Goal: find the pressure at which HfPbSO2 (P4/mmm) has a mean nearest-neighbour distance of 2.286 Å, give or take 0.003 Å. Method: PET-OMAD-S in UPET. Calculations were possible at 0, 5, 10 and 15 GPa, and at no other settings.

Starting at 0 GPa gives 2.313 Å. The value so far is too high. Since pressure usually brings the atoms closer together, the next run goes to 10 GPa, which gives 2.264 Å. A straight line through the last two runs reaches the target at about 5.5 GPa. The nearest available setting is 5 GPa, which gives 2.287 Å. This one is inside the tolerance, and the search ends with three runs.

A summary of each run follows, listed in the order it was done.

```
pressure (GPa)	mean nearest-neighbour distance (Å)
0	2.313
10	2.264
5	2.287
```